### A target maximum zone-centre phonon frequency without LO shift among crystals that contain magnesium

Which of 14 crystals that contain magnesium reaches a maximum zone-centre phonon frequency without LO shift of 371.27 cm⁻¹, within 20.00 cm⁻¹? We answer this with PET-MAD-S 1.6+D3(BJ) in UPET, calculating one candidate at a time.

Earlier calculations give the bulk modulus of each candidate, listed below.

```
candidate	bulk modulus (GPa)
Mg3Te2S (I-4m2)	42.6
MgZnCl4 (C2/m)	25.1
Mg2SiGeN4 (Pc)	168.5
Mg3Cd5Te8 (Pm)	38.8
MgHgS2 (P-4m2)	58.9
MgSbSe3 (R-3)	33.9
Mg2SiSnN4 (I-4)	153.9
Mg5Se2S3 (R3m)	54.6
MgCd4Te3Se2 (R3m)	42.2
MgZn6Se7 (R3m)	60.9
Mg5PbSe3S3 (Cm)	47.8
MgZn2CdSe4 (Pm)	56.1
Rb2MgZnF6 (P4/mmm)	80.1
MgZnCl4 (P2/m)	27.8
```

Earlier results for crystals that contain magnesium show that those with a higher bulk modulus mostly have a higher maximum zone-centre phonon frequency without LO shift. This guides the choice among the candidates.

The first candidate is Mg5Se2S3, with a maximum zone-centre phonon frequency without LO shift of 404.42 cm⁻¹. That is too high, so the next candidate has a lower bulk modulus: Mg5PbSe3S3, at 47.8 GPa. It gives 384.59 cm⁻¹. That matches the target of 371.27 cm⁻¹ within the tolerance, and the search ends after two runs.